The question is which of 10 crystals that contain cadmium has a band gap of 2.493 eV, within 0.100 eV. We calculate the band gap one candidate at a time with PBE0@PBE in GPAW 26.7.0. All structures used here come from an earlier relaxation with PBEsol.

For reference, the known values of mean atomic mass are:

```
candidate    structure  mean atomic mass (u)
ZnCd2S3           P3m1                    64
CdF2          fluorite                    50
ZnCdTe2          I-42d                   108
MgCdSe2           R-3m                    74
ZnCdSiTe4          I-4                   102
ZnAl4CdO8        F-43m                    30
Zn3Cd3Te5Se         Cm                   104
Zn2Cd2Te3S          Cm                    96
MgZn2CdS4         P3m1                    49
ZnCdSe2             Cm                    84
```

Earlier results for crystals that contain cadmium show that a higher mean atomic mass mostly goes with a smaller band gap. We use that to guide the choice.

For the first candidate, Zn3Cd3Te5Se, the band gap is 1.828 eV. That is too low, so we move to a crystal with a lower mean atomic mass: ZnCdSe2, at 84 u. It gives 2.479 eV. So this is the one, and the search ends here.